Which of 10 crystals of three elements has a minimum direct gap of 1.1 eV, to within 0.1 eV? I answer it with r2SCAN in GPAW 26.7.0, one candidate after another. For the structures, I rely on relaxations done with PBE+D3(BJ) before the present calculations. Each candidate's mean atomic mass, already known beforehand, is in the table below.

| candidate | mean atomic mass (u) |
|---|---|
| MoTeSe (P-6m2) | 100.8 |
| PtSnS4 (P2/m) | 73.7 |
| WMoSe4 (P-6m2) | 99.3 |
| WMoTe4 (P-6m2) | 131.7 |
| ScAuSe2 (P3m1) | 100.0 |
| WMoS4 (P-6m2) | 68.0 |
| GaInSe2 (P-6m2) | 85.6 |
| Mg2PI (P3m1) | 51.6 |
| Ti2CO2 (I-4m2) | 27.9 |
| MoSeS (P-6m2) | 69.0 |

Among crystals of three elements, a higher mean atomic mass mostly goes with a smaller minimum direct gap, according to earlier results. That guides which candidate I try. I start with WMoS4, which gives 1.6 eV. Since the result lies above the target, I pick WMoSe4, whose mean atomic mass is higher at 99.3 u. It gives 1.4 eV. That is too high, so I take a crystal with a higher mean atomic mass next: WMoTe4, whose mean atomic mass is 131.7 u. It gives 1.1 eV. It falls within the tolerance, so this crystal is the one, found after three runs.